The task was to identify which of 12 crystals that contain vanadium has a volume per atom of 14.827 Å³ within 0.300 Å³. The volume per atom was computed successively for individual candidates with LDA in VASP.

The following table gives the known mean atomic mass of each candidate.

```
candidate           mean atomic mass (u)
Nb3V2CN4 (R-3m)                     44.9
TiVGe2 (P-6m2)                      61.0
NbVMo2 (F-43m)                      83.9
Ti2VB6 (R-3m)                       23.5
Nb2VMoSi8 (P4/mmm)                  46.4
VP (P6_3/mmc)                       41.0
LuScV2O8 (I-4m2)                    37.5
VCo2MoSb4 (P-6m2)                   94.0
TaNbV2O8 (C2/m)                     42.0
TiVSi4 (Amm2)                       35.2
ScTaV2Re2 (Imm2)                   116.7
ZrV4N5 (I4/mmm)                     36.5
```

Earlier results establish a tendency within crystals that contain vanadium: those with a higher mean atomic mass mostly have a larger volume per atom. The candidates were chosen with this in mind.

1. The search started with VP, whose volume per atom comes out as 13.134 Å³.
2. As the result falls short of the target, we turned to a crystal with a higher mean atomic mass, namely TiVGe2 (61.0 u), which yields 14.469 Å³.
3. Since the result is too low, NbVMo2, whose mean atomic mass is higher at 83.9 u, was calculated next, giving 14.922 Å³.

With 14.922 Å³, NbVMo2 meets the target of 14.827 Å³ after three runs.